Finding the pressure that gives PbTe (CsCl type) a wanted density

The aim is to find the pressure at which PbTe (CsCl type) has a density of 8.854 g/cm³, to within 0.060 g/cm³. Runs are made with BEEF-vdW in VASP 6.6.1. Only the following settings can be run: 0, 1.5, 3 and 4.5 GPa.

Run 1 is at 0 GPa. It gives 8.411 g/cm³. Current value: too low. Because pressure raises the density, the search moves toward 3 GPa. Result: 9.024 g/cm³.

Drawing a straight line through the last two points puts the target near 2.2 GPa. We run at 1.5 GPa, the closest setting, and get 8.738 g/cm³. The best that the available settings offer is 1.5 GPa, with 8.738 g/cm³, and that is still outside the tolerance. The target 8.854 g/cm³ lies between the results for the neighbouring settings 1.5 GPa and 3 GPa. A straight line through those two results crosses the target at about 2.1 GPa.

The runs made so far are gathered in the following table, in order.

\begin{tabular}{lr}
\hline
pressure (GPa) & density (g/cm³) \\
\hline
0 & 8.411 \\
3 & 9.024 \\
1.5 & 8.738 \\
\hline
\end{tabular}